It was to be determined at which share of F replaced by H the Debye temperature of KF (rock salt) comes to 332.8 K within 0.6 K. Calculations were performed with Quantum ESPRESSO 7.5 at the PBEsol level. Only the settings 0, 25, 50, 75 and 100 % can be used for the runs.

The search was started at 75 %. The result was 323.9 K. With the value below the target and only one run available, a second point was required. At 50 %, 327.7 K was obtained.

The last two results, joined by a straight line, place the target at about 16 %. At 25 %, the nearest setting available, 330.6 K was obtained. A straight line through the last two runs reaches the target at about 6 %. The nearest available setting, 0 %, was used next and gave 333.0 K. The target of 332.8 K is thus met within the tolerance, and the search is ended after four runs.